The aim is to find the pressure at which the density of B2PN (P-6m2) reaches 2.222 g/cm³, within 0.010 g/cm³. Calculations with r2SCAN+D3(BJ) in VASP answer this. The set of possible settings was limited to 0, 1, 2 and 4 GPa.

Run one is at 1 GPa, with a result of 2.170 g/cm³. The result so far is too low. It is known that pressure raises the density. The next run therefore uses 2 GPa. It gives 2.228 g/cm³. The result is within the tolerance. No further runs are needed.